We want to find the share of Ge replaced by C at which Si3Ge5Sn2 (C2) has a lattice parameter a of 12.858 Å, with a tolerance of 0.020 Å. To do this, we run r2SCAN calculations in VASP at several settings. Only a fixed set of settings is available for the runs, namely 0, 6.67, 10 and 20 %.

At 20 %, the starting point, the calculation yields 12.439 Å. With the starting setting at one extreme and its result too low, the remaining options all lay in one direction. Following that direction, 6.67 % was run next and gave 12.713 Å.

That was a step the right way, yet too small. The next run is further on, at 0 %, and it yields 12.846 Å. That is close enough to the target of 12.858 Å, and no further runs were needed. In total the search took three runs.

To see the runs side by side, the table below gives each of them in the order it was carried out.

<table>
<tr><th>share replaced (%)</th><th>a (Å)</th></tr>
<tr><td>20</td><td>12.439</td></tr>
<tr><td>6.67</td><td>12.713</td></tr>
<tr><td>0</td><td>12.846</td></tr>
</table>